### Searching crystals that contain titanium for a target electronic permittivity

Among 13 crystals that contain titanium, which one has an electronic permittivity of 6.8, within 0.1? We calculate the electronic permittivity one candidate at a time with PBEsol in the unnamed code. Here is the band gap for each candidate, taken from earlier calculations:

| candidate | band gap (eV) |
|---|---|
| ThTi2O6 (C2/m) | 2.992 |
| ThZrTiO6 (Cm) | 3.280 |
| Ti3SnO8 (Immm) | 1.730 |
| BaTiO3 (R3m) | 2.317 |
| SrTiO3 (I4/mcm) | 1.968 |
| PbTiO3 (P4mm) | 1.697 |
| TiO2 (rutile) | 1.869 |
| TiSiO4 (F-43m) | 4.136 |
| SrTiO3 (cubic perovskite) | 1.852 |
| TiSnO4 (I4_1md) | 1.696 |
| TiSn3O8 (Immm) | 1.884 |
| Ba2HfTiO6 (Fm-3m) | 2.487 |
| BaTiO3 (Amm2) | 2.146 |

So, going by earlier results for crystals that contain titanium, a larger band gap mostly means a lower electronic permittivity, and that is how the candidate is chosen.

Our first pick is ThTi2O6. It comes out at 5.5. Since that is too low, BaTiO3 (Amm2), with a smaller band gap of 2.146 eV, is next. Result: 6.1. The value is too low. The next choice is therefore Ti3SnO8, which has a smaller band gap of 1.730 eV, and its result is 6.8. This is the one we wanted, and the search ends after three runs.